Searching among crystals that contain gallium for a given minimum direct gap

Which of 9 crystals that contain gallium reaches a minimum direct gap of 1.321 eV, within 0.040 eV? To answer this, the minimum direct gap is calculated with optB88-vdW in CP2K, one candidate after another. Structural relaxation had been performed earlier with r2SCAN, and the resulting crystal structures were used as they were.

Each candidate's mean atomic mass is available beforehand and is given in the following table.

```
candidate	mean atomic mass (u)
Al2GaAsP2 (P3m1)	43.4
Al2GaIn3N6 (P3m1)	46.0
AlGa2N3 (Immm)	34.7
Ga3In2P5 (R3m)	59.4
GaB4N5 (R3m)	18.3
AlGa5As4P2 (Pmm2)	61.4
GaIn4BN6 (Cm)	52.0
AlGa4As5 (R3m)	68.0
Al2GaIn5Te8 (C2)	107.4
```

Earlier results for crystals that contain gallium show that those with a higher mean atomic mass mostly have a smaller minimum direct gap, and this trend guides the choice of candidates.

The search opens with GaB4N5, for which the minimum direct gap comes to 3.030 eV. The result is too high, so a candidate with a higher mean atomic mass is needed, and AlGa4As5, at 68.0 u, gives 0.543 eV. A linear estimate from the two latest results gives a mean atomic mass of about 52.5 u for the target, and GaIn4BN6, which at 52.0 u comes nearest among the remaining crystals, gives 0.606 eV. This falls short of the target, and the search therefore turns to a crystal with a lower mean atomic mass, namely AlGa2N3 (34.7 u). Its result is 1.319 eV. This is accordingly the crystal that the search set out to find.